Calculations with PET-MAD-S 1.6 in UPET are used to find the strain along [010] under uniaxial stress that brings the uniaxial stress of AlGa3O6 (Cm) to −2.7 GPa, within 0.6 GPa. Calculations are available only at the following settings: -2, -1, +1 and +2 %.

The search begins at −2 %, with a result of −6.2 GPa.

The value so far is too low. Since more stretching needs more tensile stress, the next run uses +1 %, which gives 2.7 GPa.

The last two runs, joined by a straight line, meet the target at about −0.8 %. The run at −1 %, the nearest available, gives −3.1 GPa.

This is within the tolerance, which ends the search after three runs.

The table lists each of these runs in sequence.

```
strain (%)  uniaxial stress (GPa)
−2                           −6.2
1                             2.7
−1                           −3.1
```